### Tuning the minimum direct gap of BN (P6_3/mmc) by shear strain between [11-20] and [1-100]

To establish the shear strain between [11-20] and [1-100] at which the minimum direct gap of BN (P6_3/mmc) equaled 11.36 eV to within 0.01 eV, a series of LC-ωPBE calculations was run in VASP. Structural relaxation had been performed beforehand with r2SCAN+rVV10. Only the settings 0, +2.25, +4.5 and +6.75 % were available for the calculations.

The first run, at 0 %, gave 11.44 eV.

With the first result too high at an end of the available range, all remaining candidates lay on a single side. +2.25 % was tried next and gave 11.36 eV. With this value within the tolerance, the search ended.